Finding the biaxial strain in the (001) plane that gives GaSb (zinc blende) a chosen phonon-limited hole mobility at 300 K normal to the strained plane

Here the biaxial strain in the (001) plane serves as the setting to be tuned. The goal is a phonon-limited hole mobility at 300 K normal to the strained plane of 1413.49 cm²/(V s) for GaSb (zinc blende), within 100.00 cm²/(V s), as calculated with PBEsol in Quantum ESPRESSO. For the mobility, the bands were fitted to HSE06 in VASP, and the electron–phonon couplings come from a GGA in Quantum ESPRESSO. Each calculation must use one of the settings -3.6, -2.4, -1.2 and 0 %. Settings outside this list are not available.

Starting at 0 %, the calculation returns 924.68 cm²/(V s). The first run was made at an extreme setting. Its result was too low. This left only the settings on one side as candidates. The next choice was −2.4 %, which gave 2244.12 cm²/(V s). A linear estimate puts the target at roughly −0.9 %. The nearest setting, −1.2 %, gives 1360.15 cm²/(V s). The target was 1413.49 cm²/(V s), and this result lies within the tolerance. The search therefore ends.